Tuning the volume per atom of H3SeC4 (P2_1/c) through the biaxial strain in the (001) plane

The question is at which biaxial strain in the (001) plane the volume per atom of H3SeC4 (P2_1/c) reaches 12.3 Å³, within 0.1 Å³. It is answered by r2SCAN+D3(BJ) calculations in the unnamed code. Only the settings -1, 0, +1 and +2 % can be used for the runs.

A starting run at 0 % yields 12.0 Å³.

Because stretching a crystal usually gives it more volume, a value that is too low indicates on which side the next setting should lie. The setting +2 % was taken and yielded 12.3 Å³. This result is accepted, as it falls within the tolerance of the target. The search required two runs.